The question for Nb3WO8 (Immm) is at which pressure its volume per atom reaches 10.8 Å³, within 0.1 Å³. We answer it with PET-MAD-S 1.6 calculations in UPET. The calculations can be done at 0, 5, 10 and 20 GPa and at no other settings.

A first run at 0 GPa yields 11.6 Å³. Our current value was too high. Physics helps here: pressure lowers the volume per atom. That fixes the side of the next setting, 5 GPa, and the run there gave 11.3 Å³. Taking a straight line through the last two runs, we expect the target near 13.3 GPa. The run at 10 GPa, the nearest setting available, gives 11.1 Å³. The last two runs define a straight line that crosses the target at about 17.5 GPa. At 20 GPa, the closest setting we can use, the result is 10.8 Å³. This result is inside the tolerance, so the search is complete.